Calculations with PET-OMat-S in UPET are used to find out at which biaxial strain in the (001) plane the density of SiGeN2O (P2_1) equals 3.784 g/cm³, within 0.010 g/cm³. Only the following settings are available for runs: -2.4, -1.2, 0, +1.2 and +2.4 %.

The first run, at 0 %, gives 3.652 g/cm³.

Because stretching a crystal usually lowers its density, a result that is too low points toward -1.2 %. Running at -1.2 %, we obtain 3.714 g/cm³.

A straight line through the last two runs reaches the target at about -2.6 %. The nearest available setting is -2.4 %, which gives 3.779 g/cm³.

Since this is within the tolerance, the search is finished after three runs.